The question for SnO (litharge) is at which pressure its shortest interatomic distance reaches 2.236 Å, within 0.002 Å. We answer it with PBE+D3(BJ) calculations in the unnamed code. For this study, runs are limited to -1, 0, 0.9, 2.1, 4.5, 9, 15, 22.5 and 30 GPa, with nothing in between.

First up is 0 GPa, giving 2.241 Å.

So far the result is too high. We know that pressure usually brings the atoms closer together, so that points to 4.5 GPa as the next setting. It gives 2.216 Å.

A linear estimate from the last two points puts the target near 0.90 GPa, so we run the closest setting, 0.9 GPa, and get 2.236 Å.

That is inside the tolerance, so the search stops here after three runs.